To find which of 9 crystals with the zinc-blende structure has a longitudinal speed of sound of 5.33 km/s within 0.20 km/s, calculations with SevenNet-l3i5 in SevenNet were carried out candidate by candidate.

The following table gives the mean nearest-neighbour distance of the candidates, taken from earlier calculations.

```
candidate  mean nearest-neighbour distance (Å)
AlSb                                      2.70
AlAs                                      2.48
InN                                       2.19
AlP                                       2.38
AlN                                       1.91
CdSe                                      2.69
SnC                                       2.20
GaSb                                      2.67
GaN                                       1.97
```

For crystals with the zinc-blende structure, earlier results indicate that the longitudinal speed of sound is mostly lower where the mean nearest-neighbour distance is larger. This was taken into account when the candidates were chosen.

For SnC, the first candidate, the calculation gave 5.75 km/s. Too high a result led to the choice of a crystal with a larger mean nearest-neighbour distance, namely AlP (2.38 Å), which yielded 7.82 km/s. Contrary to expectation, the result for AlP lies further from the target, so the mean nearest-neighbour distance alone is not decisive. Further candidates were then calculated. A crystal with a larger mean nearest-neighbour distance was needed after this high value, and CdSe, at 2.69 Å, was calculated, giving 3.44 km/s. Drawing a straight line through the last two results gives a mean nearest-neighbour distance of about 2.56 Å. Calculation of AlAs, the nearest remaining candidate at 2.48 Å, yielded 5.43 km/s. With this, the sought crystal was found after four runs in total.